### Mean nearest-neighbour distance of Mg4VN4 (P-43m) as a function of biaxial strain in the (001) plane

The aim is to establish the biaxial strain in the (001) plane for which the mean nearest-neighbour distance of Mg4VN4 (P-43m) lies within 0.0020 Å of 2.0205 Å. To this end, runs at several settings were made with PBEsol in VASP 6.6.1. Only the settings -2.4, -1.2, 0, +1.2 and +2.4 % are accessible to calculation.

At 0 %, the starting point, the result is 2.0437 Å. The next run uses -1.2 % and gives 2.0323 Å. This setting was chosen because the value so far was too high, and stretching a crystal usually moves its atoms apart. A linear estimate from the last two results places the target near -2.4 %. The run is therefore made at -2.4 %, the closest setting available, and yields 2.0213 Å. It agrees with the target of 2.0205 Å within the tolerance, which concludes the search.